# Searching sheets that contain tellurium for a target minimum direct gap

To find a crystal among 11 sheets that contain tellurium with a minimum direct gap of 1.130 eV to within 0.030 eV, sequential PBE+D3(BJ) calculations were carried out in CP2K. Prior calculations supplied the mean nearest-neighbour distance for the candidates, which is tabulated as follows.

```
candidate,form,mean nearest-neighbour distance (Å)
GaIn3Te2Se2,2 layers,2.668
Bi2Sb2Te3Se3,single layer,2.952
Bi3SbTe6,2 layers,3.077
Sb4Te4SeS,single layer,2.915
BiTeCl,2 layers,2.986
Al8Te2Se5S,single layer,2.460
Sb2Te3,2 layers,3.045
Sb2Te2S,2 layers,2.924
GaInTe2,single layer,2.708
Al2TeSe,3 layers,2.552
BiSb3Te2Se4,single layer,2.861
```

The selection relied on a trend observed earlier for sheets that contain tellurium: where the mean nearest-neighbour distance was larger, the minimum direct gap was mostly smaller. For GaInTe2, calculated first, the minimum direct gap came out as 1.304 eV. The value lay above the target, and the search moved to a larger mean nearest-neighbour distance. The candidate BiSb3Te2Se4, with a mean nearest-neighbour distance of 2.861 Å, gave 1.118 eV. This value fell within the tolerance, so the crystal was accepted and the search was concluded.